I searched 9 crystals of two elements for one with a volume per atom of 11.22 Å³, allowing 0.60 Å³ either way. The volume per atom of each candidate came from a separate mBEEF calculation in GPAW. Before starting, we already had the mean atomic mass for all candidates, given in the following table.

| candidate | mean atomic mass (u) |
|---|---|
| CuO (P4_2/mmc) | 39.77 |
| MoSe2 (P6_3/mmc) | 84.63 |
| GaN (wurtzite) | 41.87 |
| ZrS2 (CdI2 type) | 51.78 |
| MoTe2 (P6_3/mmc) | 117.05 |
| HfS2 (CdI2 type) | 80.87 |
| SiC (wurtzite) | 20.05 |
| ZnS (wurtzite) | 48.72 |
| CdS (wurtzite) | 72.23 |

For crystals of two elements, earlier results suggest a trend: the mean atomic mass and the volume per atom tend to rise together, so those with a higher mean atomic mass mostly have a larger volume per atom. This guides which one to pick.

Starting with SiC, the calculated volume per atom is 10.33 Å³.

That is too low, so the next candidate should have a higher mean atomic mass: CuO, with a mean atomic mass of 39.77 u. It gives 11.09 Å³.

This is close enough to the target of 11.22 Å³, so the search ends here, after two runs.